**Search over strain along [010] under uniaxial stress for a target minimum direct gap of SnSeS (C2/m)**

The target is a minimum direct gap of 0.944 eV for SnSeS (C2/m), with a tolerance of 0.006 eV. The setting varied is strain along [010] under uniaxial stress, and each point is calculated with PBE+D3(BJ) in the unnamed code. Calculations are available only at -1, -0.5, 0, +0.5 and +1 %.

Starting from 0 % gives 1.003 eV. This is too high, and one run does not show which way to go. A second run at +1 % gives 0.947 eV. With the result this close to 0.944 eV, within the tolerance, no further runs are needed. The search took two runs.